# A crystal with the wanted Fermi velocity among crystals that contain sulfur

Which of these 11 crystals that contain sulfur has a Fermi velocity of 4.846 ×10⁵ m/s, within 0.100 ×10⁵ m/s? The Fermi velocity is calculated with LDA (VWN) in FLEUR, one candidate at a time. The structures used here come from an earlier relaxation with rev-vdW-DF2. Here is the mean atomic mass of every candidate, known beforehand:

```
candidate         mean atomic mass (u)
MnS2 (R-3m)                         40
NbS2 (R-3m)                         52
VS2 (CdI2 type)                     38
TaS2 (R-3m)                         82
BePbTeS (R3m)                       94
CuPbTeS (R3m)                      108
PdPtTeS (R3m)                      115
NiPtTeS (R3m)                      103
ZnSnS2 (P4mm)                       62
CrS2 (CdI2 type)                    39
VS2 (R-3m)                          38
```

Since earlier results for crystals that contain sulfur show a higher mean atomic mass mostly going with a higher Fermi velocity, the search follows that pattern when choosing candidates.

We start with VS2 (CdI2 type), which gives 3.240 ×10⁵ m/s. Since that is too low, we pick ZnSnS2, whose mean atomic mass is higher at 62 u. Its result is 4.332 ×10⁵ m/s. A linear estimate from the last two results points to a mean atomic mass of about 73 u. The closest remaining candidate is TaS2, at 82 u, and it gives 5.197 ×10⁵ m/s. No match this time. For the target (4.846 ×10⁵ m/s), the results and the selection rule point to a mean atomic mass somewhere between 62 u and 82 u, and none of the candidates left to try lies there. Closest so far: TaS2, with 5.197 ×10⁵ m/s.